**Which of the crystals that contain sulfur has the wanted density**

Which of 14 crystals that contain sulfur has a density of 7.284 g/cm³, within 0.200 g/cm³? To find out, we calculate the density with RPBE+D3 in VASP 6.6.1 for one candidate after another. For all candidates the mean atomic mass is already known. It is listed here.

| candidate | structure | mean atomic mass (u) |
|---|---|---|
| Al4SeS3 | P-3m1 | 35.4 |
| ZnCdGeS4 | Imma | 54.1 |
| GeS2 | I-42d | 45.6 |
| Hg4SeS3 | P-43m | 122.2 |
| ZnCdSiS4 | Imma | 47.7 |
| Al4SeS3 | P-6m2 | 35.4 |
| Al4SeS3 | P3m1 | 35.4 |
| Cd3HgS4 | P-43m | 83.3 |
| GeS2 | Pa-3 | 45.6 |
| Hg4Se3S | P-43m | 133.9 |
| Bi2TeSeS | Pm | 131.3 |
| Zn2Cd2SiGeS8 | C2/m | 50.9 |
| CdS | wurtzite | 72.2 |
| MgZn2CdS4 | Pm | 49.5 |

We rely on a trend seen in earlier results for crystals that contain sulfur. Those with a higher mean atomic mass mostly have a higher density.

The search begins with GeS2 (I-42d), and the result is 3.157 g/cm³. The value lies below the target. The next candidate, Bi2TeSeS, has a higher mean atomic mass of 131.3 u and yields 7.149 g/cm³. The result for Bi2TeSeS is 7.149 g/cm³, which meets the target of 7.284 g/cm³ after two runs.